We searched 13 crystals that contain niobium for a mean nearest-neighbour distance of 2.65 Å within 0.03 Å, calculating one candidate at a time with PET-OMAD-S in UPET.

Known values of the mean atomic mass for the candidates:

| candidate | structure | mean atomic mass (u) |
|---|---|---|
| HfTi2NbN4 | P-6m2 | 52.89 |
| TaNbVC2 | R3m | 69.76 |
| TaNbN2 | P321 | 75.47 |
| LiNbSe3 | R-3c | 67.35 |
| Ti2TaNbC4 | R3m | 52.20 |
| HfNb2Si6 | C222 | 59.20 |
| HfNbSiGe | Pmm2 | 93.03 |
| Nb3Ge | Pm-3n | 87.84 |
| TaNbAl6 | P4/mmm | 54.47 |
| HfNb | CsCl type | 135.70 |
| Li2TaNbO6 | Amm2 | 38.37 |
| Zr2HfNbN4 | P-6m2 | 63.73 |
| Hf2NbMoSi4 | Pmmm | 82.27 |

Following earlier results for crystals that contain niobium, in which a higher mean atomic mass mostly came with a larger mean nearest-neighbour distance, the choice is made accordingly.

We start with Hf2NbMoSi4, which gives 2.58 Å. Too low. Next is HfNbSiGe, with the higher mean atomic mass of 93.03 u, giving 2.64 Å. The result is within tolerance, so this is the crystal sought, and the search ends after two runs.